Target: a mean nearest-neighbour distance of 2.207 Å ± 0.030 Å. Candidates: 15 crystals that contain tantalum. Method: PBEsol, Quantum ESPRESSO 7.5, one candidate per run.

The mean atomic mass of each candidate is already known and is listed below.

| candidate | mean atomic mass (u) |
|---|---|
| TaVO5 (Pmc2_1) | 44.56 |
| TaMo3 (Fm-3m) | 117.20 |
| SrTaSbO6 (F-43m) | 54.04 |
| TaVSi3Ge (P4mm) | 64.80 |
| Ca2ScTaO6 (Fm-3m) | 40.21 |
| TaNb2P3 (Cmmm) | 76.61 |
| TaNbAg2O6 (R3) | 58.56 |
| TaSbS5 (I4mm) | 66.14 |
| TiTa2B6 (R-3m) | 52.74 |
| ZrTaNbRu3 (P4mm) | 111.38 |
| Ta2Nb2CN3 (P3m1) | 75.22 |
| Zr3Ta4C7 (R3m) | 77.25 |
| TaSiC2 (P-4m2) | 58.26 |
| Ta3Sn (Pm-3n) | 165.39 |
| TaCoNiRu (F-43m) | 99.91 |

Earlier results for crystals that contain tantalum show that those with a higher mean atomic mass mostly have a larger mean nearest-neighbour distance. This guides the choice of candidates. ZrTaNbRu3 is calculated first, giving a mean nearest-neighbour distance of 2.706 Å. Since the value lies above the target, TaSiC2 is chosen for its lower mean atomic mass of 58.26 u. Its result is 1.962 Å. The last two results, taken on a straight line, point to a mean atomic mass of about 75.75 u. The next candidate is therefore Ta2Nb2CN3 (75.22 u), giving 2.215 Å. That identifies the crystal in question, and the search stops here.